At which pressure does the change in volume per atom of SnC (P6_3mc) reach −2.69 %, within 0.30 %? This is answered with r2SCAN calculations in the unnamed plane-wave code. Runs are available only at 4, 8, 12 and 16 GPa.

The first run, at 12 GPa, gives −7.11 %.

Since the value is too low and a single run gives no direction, the next run is at 8 GPa. Result: −5.04 %.

A straight line through the last two runs reaches the target at about 3.5 GPa. The nearest available setting, 4 GPa, gives −2.69 %.

This meets the target of −2.69 % within tolerance, so no further runs are needed.